We seek the biaxial strain in the (010) plane at which MgZnO2 (Cm) has an in-plane stress of 1.64 GPa, to within 0.20 GPa. The answer comes from SevenNet-0 calculations run in SevenNet 0.13.0. No settings other than -1, -0.5, +0.5 and +1 % can be run.

Starting at −0.5 %, the calculation returns −0.84 GPa.
So far the value is too low. The relevant fact is that more stretching needs more tensile stress. Accordingly, +0.5 % is tried next. Its result is 0.87 GPa.
A straight line through the last two runs reaches the target at about +0.95 %. The nearest available setting is +1 %, which gives 1.77 GPa.
The target of 1.64 GPa is thus met within the tolerance. The search ends after three runs.